**Search among point defects in crystals that contain tellurium for a given maximum gap near the Fermi level**

The question is which of 12 point defects in crystals that contain tellurium has a maximum gap near the Fermi level of 0.52 eV, within 0.03 eV. The maximum gap near the Fermi level is calculated for one candidate at a time with PBEsol in GPAW 26.7.0. Values of distance to the site's neighbours known from earlier calculations are listed below for each candidate:

```json
[
  {"candidate": "SrLi3GaTe4", "crystal structure": "P-43m", "defect": "Zn-doped, cell of 36 atoms", "mean distance to neighbours (Å)": 2.66},
  {"candidate": "TeSO6", "crystal structure": "R-3", "defect": "V-doped, cell of 32 atoms", "mean distance to neighbours (Å)": 1.89},
  {"candidate": "Al2TeSe", "crystal structure": "–", "defect": "11.1% As, sheet", "mean distance to neighbours (Å)": 2.41},
  {"candidate": "Zn2TeS", "crystal structure": "R3m", "defect": "Br-doped, cell of 28 atoms", "mean distance to neighbours (Å)": 2.69},
  {"candidate": "AlCuTe2", "crystal structure": "I-42d", "defect": "Ge-doped, cell of 32 atoms", "mean distance to neighbours (Å)": 2.74},
  {"candidate": "CdHg2Te3", "crystal structure": "Imm2", "defect": "Bi-doped, cell of 30 atoms", "mean distance to neighbours (Å)": 3.03},
  {"candidate": "WTe2", "crystal structure": "–", "defect": "4.17% I, sheet", "mean distance to neighbours (Å)": 2.75},
  {"candidate": "Cu3TeS3Cl", "crystal structure": "R3m", "defect": "Br-doped, cell of 32 atoms", "mean distance to neighbours (Å)": 2.56},
  {"candidate": "BiSbTeSe2", "crystal structure": "–", "defect": "P-doped, sheet, cell of 20 atoms", "mean distance to neighbours (Å)": 2.67},
  {"candidate": "MgCd4Te4Se", "crystal structure": "Cm", "defect": "8.33% Sb", "mean distance to neighbours (Å)": 2.74},
  {"candidate": "MoTeS", "crystal structure": "–", "defect": "Br-doped, sheet, cell of 36 atoms", "mean distance to neighbours (Å)": 2.59},
  {"candidate": "Bi2Te3", "crystal structure": "–", "defect": "25% Si, sheet", "mean distance to neighbours (Å)": 2.85}
]
```

Previous results on point defects in crystals that contain tellurium were used as a guide. For these, a larger distance to the site's neighbours has mostly been accompanied by a smaller maximum gap near the Fermi level. Br-doped Zn2TeS was calculated first and gives 0.62 eV. To bring the result down, WTe2 with 4.17% I was tried, having a larger distance to the site's neighbours of 2.75 Å. It gives 0.97 eV. The rule of thumb fails for WTe2 with 4.17% I, whose result is further from the target. This shows that distance to the site's neighbours is not the whole story, and the search continues. As the result is above the target, Bi-doped CdHg2Te3 was chosen next for its larger distance to the site's neighbours (3.03 Å). This gives 0.29 eV. From a straight line through the two most recent results, a distance to the site's neighbours of about 2.94 Å is expected to meet the target. Bi2Te3 with 25% Si, with 2.85 Å, is nearest among those left and yields 0.50 eV. For Bi2Te3 with 25% Si, 0.50 eV is obtained, close enough to 0.52 eV, so the search ends after four runs.